Thickness of a film with (10-10) faces and the net spin moment per atom of FeTe (NiAs type)

The question here is at which thickness of a film with (10-10) faces the net spin moment per atom of FeTe (NiAs type) comes within 0.001 μB of 1.024 μB. I answered it with PBE calculations in GPAW. My runs can be set up at 3.6, 7.1, 10.7 and 14.3 Å and nowhere else.

I started at 3.6 Å, which gives 1.213 μB. The first run was at an extreme setting and gave a value that was too high. Only settings on one side of it remain, so I continued with 7.1 Å, which gives 1.089 μB. The last step went the right way but not far enough, so I ran 10.7 Å, further on. It gives 1.026 μB. Not yet far enough, though in the right direction. At 14.3 Å the result is 1.024 μB. That result lies close enough to the target of 1.024 μB, and the search stops after four runs.